## Searching among crystals that contain niobium for a given maximum zone-centre phonon frequency without LO shift

This search looked for a crystal among 16 crystals that contain niobium with a maximum zone-centre phonon frequency without LO shift of 681 cm⁻¹, within 20 cm⁻¹. The maximum zone-centre phonon frequency without LO shift was computed one candidate at a time, with PET-OMat-S in UPET.

The following table gives the mean nearest-neighbour distance of the candidates, which had been calculated earlier.

```json
[
  {"candidate": "Nb15In (Pm-3m)", "mean nearest-neighbour distance (Å)": 2.851},
  {"candidate": "HfNbCN (I4_1md)", "mean nearest-neighbour distance (Å)": 2.235},
  {"candidate": "TiNbCo6 (P4/mmm)", "mean nearest-neighbour distance (Å)": 2.535},
  {"candidate": "Nb2W2Mo3 (R3m)", "mean nearest-neighbour distance (Å)": 2.717},
  {"candidate": "TiTa2Nb2N5 (R-3m)", "mean nearest-neighbour distance (Å)": 2.187},
  {"candidate": "Ti4Nb4C5 (Cm)", "mean nearest-neighbour distance (Å)": 2.141},
  {"candidate": "HfTiNb2O8 (Pmmm)", "mean nearest-neighbour distance (Å)": 2.042},
  {"candidate": "NbV2 (P-3m1)", "mean nearest-neighbour distance (Å)": 2.704},
  {"candidate": "TaNbVC3 (Imm2)", "mean nearest-neighbour distance (Å)": 2.171},
  {"candidate": "Ti3Nb5C4 (P3m1)", "mean nearest-neighbour distance (Å)": 2.297},
  {"candidate": "NbMo3N4 (P-6m2)", "mean nearest-neighbour distance (Å)": 2.183},
  {"candidate": "ZrHfNbN3 (P3m1)", "mean nearest-neighbour distance (Å)": 2.241},
  {"candidate": "TaNbW2Mo4 (R-3m)", "mean nearest-neighbour distance (Å)": 2.768},
  {"candidate": "ZrNbC (P2/m)", "mean nearest-neighbour distance (Å)": 2.217},
  {"candidate": "HfTiNbVN4 (P2/m)", "mean nearest-neighbour distance (Å)": 2.177},
  {"candidate": "TaNbMoC3 (Imm2)", "mean nearest-neighbour distance (Å)": 2.199}
]
```

For crystals that contain niobium, earlier results had shown that a larger mean nearest-neighbour distance mostly went with a lower maximum zone-centre phonon frequency without LO shift. The next candidate was chosen with this in mind.

1. For the first candidate, TiTa2Nb2N5, the maximum zone-centre phonon frequency without LO shift was 518 cm⁻¹.
2. To bring the value up, a candidate with a smaller mean nearest-neighbour distance was needed. The choice was HfTiNb2O8, at 2.042 Å, and its result was 745 cm⁻¹.
3. A straight line through the last two results put the target at a mean nearest-neighbour distance of about 2.083 Å. Of the remaining candidates, Ti4Nb4C5 came closest, with 2.141 Å, and it gave 673 cm⁻¹.

The result was within the tolerance, so this crystal was the one looked for.